Among 10 crystals of space group P-4m2, which one has a minimum optical phonon frequency of 101.9 cm⁻¹, within 5.0 cm⁻¹? We calculate the minimum optical phonon frequency one candidate at a time with PBE in CP2K 2026.2.

From earlier calculations we already know the bulk modulus of each candidate, which is listed here:

\begin{tabular}{lr}
\hline
candidate & bulk modulus (GPa) \\
\hline
GaInAs2 & 53.7 \\
HfSiC2 & 173.5 \\
AlTlSb2 & 37.9 \\
AlInAs2 & 57.4 \\
GePb2C & 48.2 \\
In2SbP & 45.9 \\
ScInN2 & 128.8 \\
In2SbAs & 41.7 \\
B2SbAs & 108.7 \\
ZrTiPd2Sn2 & 116.1 \\
\hline
\end{tabular}

Among earlier results for crystals of space group P-4m2, those with a higher bulk modulus mostly have a higher minimum optical phonon frequency, so that is what guides the choice here.

1. The first calculation is for AlTlSb2, and the result is 35.4 cm⁻¹.
2. The value is too low. The next choice is therefore B2SbAs, which has a higher bulk modulus of 108.7 GPa, and its result is 156.4 cm⁻¹.
3. The result is too high, so a crystal with a lower bulk modulus comes next: AlInAs2, with a bulk modulus of 57.4 GPa. It gives 75.2 cm⁻¹.

If you put the results up on the board next to the rule that guided the search, they say the bulk modulus of the crystal we are looking for ought to lie between 57.4 GPa and 108.7 GPa. When we check the candidates we have not tried yet, though, none of them lands in that range. The nearest result was 75.2 cm⁻¹, which came from AlInAs2.